There are 14 crystals that contain oxygen to choose from. The target is a transverse speed of sound of 2.43 km/s, with a tolerance of 0.10 km/s. The candidates are calculated one after another with MACE-MPA-0 in MACE 0.3.16.

For all candidates, the mean atomic mass is already available. The following table lists it.

```
candidate             mean atomic mass (u)
Hf2BO (R-3m)                          95.9
KSrZrNbO6 (P4/nmm)                    40.7
ScAlO3 (R3m)                          24.0
Cd2GeO4 (I-42d)                       51.6
HfTiAlCuO6 (R3)                       41.3
CdHgC2O6 (R-3)                        43.3
Y2Tl2S3O (Pm)                         87.3
Mg3CuO4 (Pm-3m)                       25.1
ZrHf3O8 (P-1)                         62.9
LuScAl2O6 (P4/mmm)                    37.0
ZrSi4GeSn2O16 (Fmmm)                  32.1
Hg2GePbO6 (R-3)                       77.7
VBO3 (R-3c)                           21.9
ScSbO3 (R3m)                          42.9
```

Among crystals that contain oxygen, a higher mean atomic mass mostly goes with a lower transverse speed of sound. This is known from earlier results. It helps us choose the next candidate.

The first crystal to be calculated is KSrZrNbO6. It gives 4.06 km/s.

The last result is above the target. So I looked for a higher mean atomic mass. Hg2GePbO6 has a mean atomic mass of 77.7 u and gives 2.41 km/s.

This crystal meets the target. No further candidates need to be checked.